Take SiGe3 (P-6m2). Which strain along [0001] under uniaxial stress gives it a mean nearest-neighbour distance of 2.3988 Å, to within 0.0010 Å? We'll find out by running LDA in VASP. The choices are -2, -1, 0, +1 and +2 %. Those are the only settings we can run.

Start with +1 %. It comes out at 2.4084 Å. So far the value is too high. We know that stretching a crystal usually moves its atoms apart. So the next setting is -1 %. It gives 2.3982 Å.

That does it. The value at -1 % is 2.3982 Å, within range of 2.3988 Å. Interpolating between runs, exactly 2.3988 Å would come at roughly -0.88 %.